The question addressed here is at which biaxial strain in the (001) plane the density of NiIrGe2 (P2_1/c) equals 11.61 g/cm³ to within 0.01 g/cm³. Calculations with PBEsol in GPAW 26.7.0 are used to answer it. The available runs are restricted to the settings -2.25, -1.5, -0.75 and 0 %.

At 0 %, the first run yields 11.52 g/cm³. It is known that stretching a crystal usually lowers its density. With the present value too low, the appropriate next setting is -1.5 %, and it gives 11.70 g/cm³. Drawing a straight line through the two most recent results gives about -0.75 % for the target. The run at -0.75 %, the nearest available setting, gives 11.61 g/cm³. This lies within the tolerance, and the search is complete after three runs.

The following table summarises every run in the order in which it was carried out.

```
strain (%)  density (g/cm³)
0                     11.52
-1.5                  11.70
-0.75                 11.61
```